Question for this entry: which of the 12 single layers reaches an electron affinity of 2.0 eV (within 0.1 eV)? Each candidate gets its own HSEsol calculation in VASP. I used structures relaxed beforehand with PBEsol.

The band gap for every candidate is known from previous runs. Here they are:

<table>
<tr><th>candidate</th><th>band gap (eV)</th></tr>
<tr><td>TlF</td><td>4.494</td></tr>
<tr><td>Hf2Se3S</td><td>1.176</td></tr>
<tr><td>CrI3</td><td>2.116</td></tr>
<tr><td>CrBr3</td><td>3.225</td></tr>
<tr><td>Sb2Se3</td><td>1.438</td></tr>
<tr><td>Al2PBr</td><td>1.005</td></tr>
<tr><td>CaZnCl4</td><td>5.743</td></tr>
<tr><td>WMoSe4</td><td>2.051</td></tr>
<tr><td>Hf2TiS6</td><td>1.295</td></tr>
<tr><td>InBr3</td><td>4.219</td></tr>
<tr><td>SnO</td><td>3.288</td></tr>
<tr><td>Sb2Te2Se</td><td>0.899</td></tr>
</table>

Previous results for single layers link a larger band gap with a smaller electron affinity in most cases, and I choose the next candidate with that in mind.

Candidate 1 is CrI3. Result: 4.2 eV.

Too high. I moved to TlF, whose band gap is larger (4.494 eV), and got 2.0 eV.

That matches 2.0 eV within tolerance, so I have my crystal.